Tuning the density of GaInAsP (Pm) by biaxial strain in the (100) plane

Runs with PET-OMat-S in UPET are used to find the biaxial strain in the (100) plane at which GaInAsP (Pm) reaches a density of 5.042 g/cm³. A deviation of up to 0.020 g/cm³ is accepted. The settings available for runs are -3, -1.5, 0, +1.5 and +3 %, and no others.

The search begins with a run at 0 %, which gives 4.808 g/cm³. The current value is too low. The next setting follows from physics, because stretching a crystal usually lowers its density. We choose −3 %. It yields 5.030 g/cm³. This result meets the target. The search stops after two runs.